## Which thickness of a film with (010) faces gives AlGaInBSb4 (Cm) the mean nearest-neighbour distance we want?

At which thickness of a film with (010) faces does the mean nearest-neighbour distance of AlGaInBSb4 (Cm) reach 2.475 Å, within 0.003 Å? I answer this with PET-MAD-S 1.6 calculations in UPET. For this exercise, runs are possible at 4.3, 6.4, 8.5 and 10.7 Å only.

I begin with 10.7 Å, which yields 2.486 Å.

Because the first setting was already the last one available in its direction, a value that is too high leaves me with one side to search. I pick 8.5 Å and obtain 2.485 Å.

I keep going the same way, to 6.4 Å, since the last step was right but too short. It yields 2.477 Å.

Close enough: the search finishes here, after three runs in total.